Search over pressure for a target lattice parameter a in Zn3CdTe2Se2 (Pm)

The aim here is to find the pressure at which Zn3CdTe2Se2 (Pm) has a lattice parameter a of 5.828 Å, within 0.003 Å. The lattice parameter a was calculated with LDA in CP2K. Only the settings 0, 0.5, 1 and 1.5 GPa are accessible in these calculations.

The first run, at 0 GPa, gives 5.876 Å.

Our value is too high. We know that pressure usually shortens the lattice parameters, so the next setting to try is 0.5 GPa, and it yields 5.859 Å.

A straight line through the last two runs reaches the target at about 1.41 GPa. The nearest available setting is 1.5 GPa, which gives 5.826 Å.

This is within the tolerance of the target, and the search ends here.